Finding the pressure that gives SrSnO3 (cubic perovskite) a specified lattice parameter a

This problem asks for the pressure that brings the lattice parameter a of SrSnO3 (cubic perovskite) to 4.0323 Å, within 0.0040 Å. Each run is an r2SCAN calculation in GPAW. Only the settings 0, 2.5, 5 and 10 GPa are available for the runs.

Starting at 10 GPa, the calculation gives 3.9829 Å. With the value too low, the choice of the next setting follows from physics: pressure usually shortens the lattice parameters. The run at 5 GPa gives 4.0164 Å. Taking the last two runs and assuming a straight line, the target is expected near 2.6 GPa. The nearest possible setting is 2.5 GPa, and it gives 4.0349 Å. This is within the tolerance, and the search ends here.